## Searching sheets that contain zirconium for a given effective hole mass

Among 9 sheets that contain zirconium, one is wanted with an effective hole mass of 0.27 mₑ, give or take 0.05 mₑ. The effective hole mass comes from rev-vdW-DF2 calculations in VASP 6.6.1, run for one candidate at a time.

For each candidate, the band gap is known from earlier calculations:

\begin{tabular}{lrr}
\hline
candidate & form & band gap (eV) \\
\hline
ZrSnF6 & 2 layers & 4.13 \\
ZrHf4Se10 & 2 layers & 0.40 \\
Zr2Se3S & single layer & 0.47 \\
ZrHfSe4 & 2 layers & 0.36 \\
ZrPtSe2S2 & 2 layers & 0.42 \\
ZrS2 & 2 layers & 1.03 \\
ZrHfSn2S8 & 2 layers & 1.19 \\
ZrNCl & 2 layers & 1.83 \\
ZrHf2Se6 & single layer & 0.47 \\
\hline
\end{tabular}

In earlier results for sheets that contain zirconium, the ones with a larger band gap mostly had a larger effective hole mass as well. This serves as a guide for the search.

The first crystal calculated is ZrSnF6. Its effective hole mass is 2.30 mₑ. That is too high, so the next candidate has a smaller band gap: ZrS2, with 1.03 eV. It gives 0.27 mₑ. So this is the crystal in question, and the search stops after two runs.